The goal is a mean nearest-neighbour distance of 2.9421 Å, with a tolerance of 0.0300 Å, among 12 crystals of two elements. We work through them one by one with PBE+D3 calculations in GPAW.

What we already know for every candidate is the mean atomic mass, listed here.

| candidate | mean atomic mass (u) |
|---|---|
| InAs (zinc blende) | 94.9 |
| InS (rock salt) | 73.4 |
| InTe (rock salt) | 121.2 |
| LaSn3 (Cu3Au type) | 123.8 |
| AlAs (zinc blende) | 51.0 |
| BaGe (Cmcm) | 105.0 |
| InSe (rock salt) | 96.9 |
| Sb2Se3 (R-3m) | 96.1 |
| CaSe (rock salt) | 59.5 |
| CdTe (P6_422) | 120.0 |
| BN (zinc blende) | 12.4 |
| BiSb (zinc blende) | 165.4 |

For crystals of two elements, the mean atomic mass and the mean nearest-neighbour distance have mostly risen together in earlier results: a higher mean atomic mass, a larger mean nearest-neighbour distance. That tells us where to look next. The first candidate is InS, which gives 2.8144 Å. Since that's too low, we look for a higher mean atomic mass. For InAs the mean atomic mass is 94.9 u, and the result is 2.6521 Å. Against what the rule of thumb suggests, InAs takes us further from the target, which shows the mean atomic mass isn't the whole story. Since that's too low, we look for a higher mean atomic mass. For InTe the mean atomic mass is 121.2 u, and the result is 3.1090 Å. Using a straight line through the two latest results, we'd want a mean atomic mass of about 111.6 u. Among those left, BaGe is nearest at 105.0 u, and its result is 3.0399 Å. A linear estimate from the last two results points to a mean atomic mass of roughly 82.1 u. So we take Sb2Se3, whose mean atomic mass is 96.1 u, and get 2.8443 Å. Too low. We go to a higher mean atomic mass and take InSe, whose mean atomic mass is 96.9 u. That gives 2.9285 Å. So this crystal is the match, and the search ends after six runs.